Searching among crystals that contain boron for a given effective electron mass

Among 8 crystals that contain boron, we look for one whose effective electron mass is 0.58 mₑ, allowing 0.02 mₑ. Each candidate's effective electron mass is calculated in turn using r2SCAN+D3(BJ) in VASP 6.6.1. We begin from the minimum direct gaps obtained in earlier calculations, shown for each candidate in the table that follows.

```
candidate  structure  minimum direct gap (eV)
LiGeBSe4         I-4                      2.6
InBAsN         P-6m2                      1.0
AlB3PN3         Pmm2                      1.9
LiGeBS4          I-4                      3.4
LiGeBO4          I-4                      5.7
AlB7P8          Pmm2                      0.8
InB6N7          Fmm2                      3.9
InBPN          P-6m2                      1.0
```

For crystals that contain boron, earlier results indicate that the minimum direct gap and the effective electron mass mostly rise together, with a larger minimum direct gap going with a larger effective electron mass. We let this guide the search.

We start with LiGeBS4 and obtain an effective electron mass of 1.07 mₑ. The value is too high. A smaller minimum direct gap should help, so we take AlB7P8, whose minimum direct gap is 0.8 eV, and obtain 0.33 mₑ. Drawing a straight line through the last two results, we expect the target near a minimum direct gap of 1.7 eV. The closest remaining candidate is AlB3PN3 (1.9 eV), which yields 0.56 mₑ. The search is thus finished after three runs, since this crystal is the one we set out to find.